### Dependence of the band gap of C (R-3) on the thickness of a hydrogen-capped film with (10-11) faces

Which thickness of a hydrogen-capped film with (10-11) faces brings the band gap of C (R-3) to 3.53 eV, within 0.04 eV, was established by successive r2SCAN+D3(BJ)-ATM calculations with the unnamed code. The underlying structures are those obtained from an earlier relaxation with PBEsol. Calculations are available only at 4, 7.1, 10.3 and 13.4 Å, so the search is confined to these settings.

A first run at 13.4 Å produces 3.27 eV. With the first run placed at one end of the range of settings and its result too low, the remaining candidates all lay on one side, and the following run, at 10.3 Å, gave 3.37 eV. The last step went in the right direction but not far enough, so the next calculation is made further on, at 7.1 Å. It gives 3.51 eV. This lies within the tolerance, and the search ended there.